## KLiSe (P4/nmm) with the pressure varied to match a required isotopically pure lattice thermal conductivity at 300 K

We wanted to find the pressure at which the isotopically pure lattice thermal conductivity at 300 K of KLiSe (P4/nmm) came to 8.11 W/(m K), within 0.20 W/(m K), and answered this with PBEsol calculations in VASP. Only 0, 1.5, 3 and 4.5 GPa were open to calculation, so the answer had to be chosen from among these values.

At 0 GPa, the first calculation gave 3.69 W/(m K). With the first run at the end of the available range and its result too low, every remaining candidate lay on one side. We took 1.5 GPa next and obtained 5.22 W/(m K). The linear estimate from the last two runs was about 4.3 GPa. The closest setting available was 4.5 GPa, and it gave 8.05 W/(m K). This fell within the tolerance, so the search was complete after three runs.

The runs, in the order in which they were made, were as follows.

```
pressure (GPa),"lattice thermal conductivity at 300 K, single isotopes (W/(m K))"
0,3.69
1.5,5.22
4.5,8.05
```